The question was which of 14 crystals that contain silver had an elastic constant C12 of 62 GPa, within 3 GPa. I calculated the elastic constant C12 for one candidate at a time with PET-OMat-S in UPET. For each candidate, the formation energy from earlier calculations is shown in the table.

| candidate | formation energy (eV/atom) |
|---|---|
| Ag2SeS (R-3m) | 0.036 |
| Co3Ag (P-6m2) | 0.246 |
| Co2AgIr (P4/mmm) | 0.368 |
| Al4Ni2AgIr (P4/mmm) | −0.516 |
| Al3CoAg (P3m1) | −0.277 |
| Al2CuAg (R3m) | −0.042 |
| CuAg3 (Cu3Au type) | 0.074 |
| Al2Cu2Ag (R-3m) | −0.038 |
| Cd3CoAgAu3 (P4mm) | 0.034 |
| Ti2Nb2Cu5Ag (P4mm) | 0.038 |
| CuAgPt (half-Heusler) | 0.242 |
| Ag2AuPdSn2 (P4/nmm) | −0.183 |
| Zr3Ag4Ge2 (P-62m) | −0.331 |
| Nb2AgRu3 (R-3m) | 0.233 |

Earlier results for crystals that contain silver showed that those with a higher formation energy mostly had a higher elastic constant C12, so I used that to guide the choice.

The search began with Cd3CoAgAu3, for which I got 81 GPa. Since the value was too high, I went for Al2CuAg, with a lower formation energy of −0.042 eV/atom. It came out at 79 GPa. The result was above the target, so the next candidate needed a lower formation energy. I chose Ag2AuPdSn2 (−0.183 eV/atom), which gave 80 GPa. The step to Ag2AuPdSn2 led away from the target, against expectation, so the formation energy did not tell the whole story. The search continued. Since the value was too high, I went for Al3CoAg, with a lower formation energy of −0.277 eV/atom. It came out at 76 GPa. Too high, so I moved to a lower formation energy and tried Zr3Ag4Ge2, whose formation energy is −0.331 eV/atom. The result was 65 GPa. That was it: Zr3Ag4Ge2 came out at 65 GPa, meeting the target of 62 GPa. The search took five runs.